### Target gap between filled and empty levels for Ge2N2O (Cmc2_1): scan of share of N replaced by P

At which share of N replaced by P does the gap between filled and empty levels of Ge2N2O (Cmc2_1) reach 2.635 eV within 0.010 eV? Determined by calculations with LDA in GPAW 26.7.0. Before these calculations, all structures were relaxed with HSE06. Of all settings, only 0, 4.17, 6.25 and 12.5 % can be used for runs.

First run at 12.5 % gives 2.432 eV.

Since the first run, at an extreme setting, fell short, the remaining candidates all lie on one side. 6.25 % gives 2.631 eV.

That matches 2.635 eV within tolerance, and the search stops here, after two runs.